Minimum direct gap of Li5CuSO2 (P4/mmm) as a function of biaxial strain in the (001) plane

The goal is the biaxial strain in the (001) plane at which Li5CuSO2 (P4/mmm) has a minimum direct gap of 2.466 eV, to within 0.009 eV. Runs use PBE in VASP. Runs are restricted to -1.2, 0, +1.2 and +2.4 %, and no other settings can be requested.

At 0 %, the calculation gives 2.403 eV. The value is too low. With a single point the direction is unclear, so we try +2.4 %, which gives 2.296 eV. A linear estimate from the last two points puts the target near -1.4 %. We run at -1.2 %, the closest setting, and get 2.468 eV. The search ends at -1.2 % with 2.468 eV, matching 2.466 eV, after three runs.